Calculations with SevenNet at the SevenNet-0 level are applied to 10 crystals that contain yttrium, one at a time, to find a crystal whose mean nearest-neighbour distance is 2.048 Å within 0.020 Å. The mean atomic mass of every candidate is already known and is listed in the following table.

| candidate | mean atomic mass (u) |
|---|---|
| YAl2InN4 (P-42m) | 39.21 |
| LuYTi2O6 (P4/mmm) | 45.56 |
| La2YAl3O9 (P-3m1) | 39.44 |
| Y4N3F3 (P2/m) | 45.46 |
| YFePt4 (P-6m2) | 154.18 |
| LaYGa2O6 (R32) | 46.33 |
| LaYCdO4 (I4mm) | 57.75 |
| YAlSe3 (Imma) | 70.56 |
| YGaN2 (P-4m2) | 46.66 |
| YSc2N3 (Immm) | 36.81 |

Among crystals that contain yttrium, earlier results indicate that a higher mean atomic mass mostly goes together with a larger mean nearest-neighbour distance, which served as a guide in selecting the next candidate. The first calculation, for YGaN2, returns 2.101 Å. Because the last value is too high, YAl2InN4 is chosen next for its lower mean atomic mass of 39.21 u, yielding 2.021 Å. Drawing a straight line through the two most recent results places the target at a mean atomic mass of roughly 41.72 u, which leads to La2YAl3O9 (39.44 u) and a result of 2.041 Å. This value matches the target of 2.048 Å within the tolerance, so this crystal is the one sought.